Band gap of PbSe (rock salt) as a function of volume per atom

This record follows a search for the volume per atom that brings the band gap of PbSe (rock salt) to 0.64 eV, within 0.01 eV. All runs used r2SCAN+D4 in VASP 6.6.1. Results can be looked up for the settings 28.713, 28.827, 29.102 and 30.392 Å³, but not for any intermediate setting.

At 30.392 Å³, the first run gives 0.72 eV. The first run was made at an extreme setting, and the result was above the target. Only one side of the range is left to try. With 29.102 Å³ the value is 0.63 eV. The result lies within the tolerance, and no further runs are needed.